Calculations with PET-OMat-S in UPET were made, one candidate at a time, to find which of 12 crystals of space group P-3m1 had a mean nearest-neighbour distance of 1.86 Å within 0.04 Å. The mean atomic mass of each candidate was already known and is listed below.

```json
[
  {"candidate": "Ti2VFe3", "mean atomic mass (u)": 52},
  {"candidate": "Li2CuBr3", "mean atomic mass (u)": 53},
  {"candidate": "ZrRu5N6", "mean atomic mass (u)": 57},
  {"candidate": "Te2SeO9", "mean atomic mass (u)": 40},
  {"candidate": "Al3Co2Ni", "mean atomic mass (u)": 43},
  {"candidate": "AuSn2Sb", "mean atomic mass (u)": 139},
  {"candidate": "La2Se3", "mean atomic mass (u)": 103},
  {"candidate": "InAlN2", "mean atomic mass (u)": 42},
  {"candidate": "Co3Pd2", "mean atomic mass (u)": 78},
  {"candidate": "TiMo2CN2", "mean atomic mass (u)": 47},
  {"candidate": "BaSrIn4Bi4", "mean atomic mass (u)": 152},
  {"candidate": "Mg3As2", "mean atomic mass (u)": 45}
]
```

Previous results for crystals of space group P-3m1 indicated that the mean nearest-neighbour distance mostly rose with the mean atomic mass, those with a higher mean atomic mass having a larger mean nearest-neighbour distance. The search followed this.

The first candidate was BaSrIn4Bi4, with a mean nearest-neighbour distance of 3.06 Å. The value was above the target. A lower mean atomic mass was needed, and Te2SeO9, at 40 u, gave 1.86 Å. This one fell within the tolerance and was taken as the result of the search for 1.86 Å.